Using r2SCAN in VASP, we calculated the formation energy for one candidate at a time in order to find which of 10 crystals that contain tantalum reaches −2.54 eV/atom within 0.10 eV/atom. For reference, the previously calculated mean nearest-neighbour distance of each candidate is given in the table.

```
candidate    structure  mean nearest-neighbour distance (Å)
ZrTiTaAl5       P4/mmm                                 2.82
TaMoCN             P-6                                 2.07
Mg2TaN3           C2/m                                 2.13
Ta4NbMo           C2/m                                 2.78
Hf2TaAlO8          I-4                                 1.89
Ta3VB4              Cm                                 2.11
Zr2TiTaSi8        Amm2                                 2.53
BaSrTaSnO6      P4/mmm                                 2.20
TaFeO4            Cmmm                                 1.99
Ta2Nb3WC3N3       P31m                                 2.19
```

In previous work on crystals that contain tantalum, crystals with a larger mean nearest-neighbour distance were found for the most part to have a higher formation energy. This observation informed the order in which candidates were examined.

The search started with Hf2TaAlO8, yielding −3.53 eV/atom.

To raise the value, a candidate with a larger mean nearest-neighbour distance was selected. Ta2Nb3WC3N3, with 2.19 Å, gave −0.86 eV/atom.

A linear estimate based on the two latest results puts the target near a mean nearest-neighbour distance of 2.00 Å. The nearest remaining candidate is TaFeO4, with 1.99 Å, which yielded −2.48 eV/atom.

This crystal thus satisfies the target of −2.54 eV/atom and concludes the search.